## Zn4SeS3 (P3m1): setting the band gap by changing the strain along [0001] under uniaxial stress

At which strain along [0001] under uniaxial stress does the band gap of Zn4SeS3 (P3m1) reach 1.65 eV, within 0.01 eV? Calculations with LDA in Quantum ESPRESSO 7.5 answer this. Only the values -1, 0, +1 and +2 % can be sampled in the calculations.

At 0 %, the first run gives 1.59 eV. The value is too low. A second run, at -1 %, is needed to see which way to go. It gives 1.65 eV. The result is within the tolerance, so the search stops. In total we made two runs.